The question is which pressure brings the mean nearest-neighbour distance of BPO4 (I-4) to 1.4739 Å within 0.0008 Å. It is answered by runs with PBEsol in Quantum ESPRESSO. The available settings are limited to 0, 4, 8 and 16 GPa.

The first run, at 0 GPa, gives 1.4791 Å. So far the value is too high. It is known that pressure usually brings the atoms closer together. This points to 8 GPa as the next setting. The result is 1.4700 Å. By a straight line through the last two results, the target lies at about 4.6 GPa. The nearest setting available is 4 GPa. There the result is 1.4741 Å. This meets the target of 1.4739 Å. The search took three runs.